### Finding the pressure that gives Y2CuO4 (I4/mmm) the lattice parameter c we want

At which pressure does Y2CuO4 (I4/mmm) reach a lattice parameter c of 11.478 Å, within 0.010 Å? We answer that by running PBEsol calculations in VASP. We can only run it at 0, 2, 4, 6 and 8 GPa, so those are the settings to pick from.

Our first run is at 0 GPa, and it comes out at 11.553 Å. We know that pressure usually shortens the lattice parameters. With the current value too high, the sensible next step is 4 GPa, and that gives 11.417 Å.

The linear estimate from the last two runs puts the target at about 2.2 GPa. At 2 GPa, the nearest option, we get 11.483 Å. This result meets the target within the tolerance, and with three runs made, we're finished.